# Screening of crystals of space group R3m for a prescribed density

The question is which of 13 crystals of space group R3m has a density equal to 2.292 g/cm³ to within 0.300 g/cm³. Candidates are calculated one after another with SevenNet-l3i5, using SevenNet.

The following table gives the mean atomic mass of every candidate, which is available in advance.

```
candidate   mean atomic mass (u)
Co2Ni2Pt                   86.07
In4SbAsP2                  89.74
TaWC                      125.60
TiNbCN                     41.70
AlNiAg                     64.52
AlGaAsP                    50.65
CaMg2HgSe4                 75.65
HfVSiC                     67.38
B2SbAs                     54.58
Hg7SeS6                   119.68
NaHO                       13.33
Ti4VCN4                    31.04
Al2SbAs                    62.66
```

Selection rule, valid for crystals of space group R3m: a higher mean atomic mass mostly indicates a higher density, according to earlier results.

Run 1, B2SbAs: 5.716 g/cm³. To lower the result, Ti4VCN4 is chosen, whose mean atomic mass is lower (31.04 u). Its value is 5.395 g/cm³. Since the value exceeds the target, the search moves to a lower mean atomic mass. NaHO, at 13.33 u, gives 2.093 g/cm³. This is the crystal that was looked for. No further candidates are examined.